### The effective electron mass across crystals that contain zinc and the search for a desired value

The question is which of 14 crystals that contain zinc has an effective electron mass of 0.26 mₑ, to within 0.02 mₑ. The effective electron mass is calculated for one candidate at a time with CP2K 2026.2 at the PBE+D3(BJ) level. All structures had been relaxed beforehand at the PBEsol level.

From earlier work, the band gap is available for each of the candidates, and is collected in the following table.

| candidate | structure | band gap (eV) |
|---|---|---|
| ZnGaTlO4 | R3m | 0.434 |
| CdZnS2 | Pm | 1.380 |
| MgZn4O5 | Cm | 1.134 |
| Zn4SiSnO8 | I-4 | 1.866 |
| Zn3Cd2HgS6 | P3m1 | 0.766 |
| ZnCdHgTe3 | P3m1 | 0.334 |
| MgZn4CdO6 | R3 | 0.889 |
| La4MgZnO8 | Cmmm | 1.425 |
| ZnCd7Te8 | P3m1 | 0.713 |
| Ba2ZnN2 | I4/mmm | 0.417 |
| ZnCdSn2O4 | Pmm2 | 1.204 |
| ZnCO3 | R-3c | 3.720 |
| Zn2AlGa2InO8 | Pm | 1.505 |
| NaZnSiHO4 | P2_12_12_1 | 3.604 |

Earlier results for crystals that contain zinc show that those with a larger band gap mostly have a larger effective electron mass, and this guides the choice of candidate. We begin with ZnGaTlO4, which gives 0.13 mₑ. As the result falls short of the target, the next candidate should have a larger band gap. MgZn4CdO6, with 0.889 eV, yields 0.16 mₑ. Being too low, the result points towards a larger band gap. The choice falls on CdZnS2 (1.380 eV), which gives 0.15 mₑ. That CdZnS2 moves the result away from the target indicates that the band gap is only a partial guide. The search is continued. Being too low, the result points towards a larger band gap. The choice falls on Zn2AlGa2InO8 (1.505 eV), which gives 0.23 mₑ. The next candidate, Zn4SiSnO8, has a larger band gap, namely 1.866 eV, since the last result was too low. Its value is 0.27 mₑ. This is the crystal that was sought, and the search ends after five runs.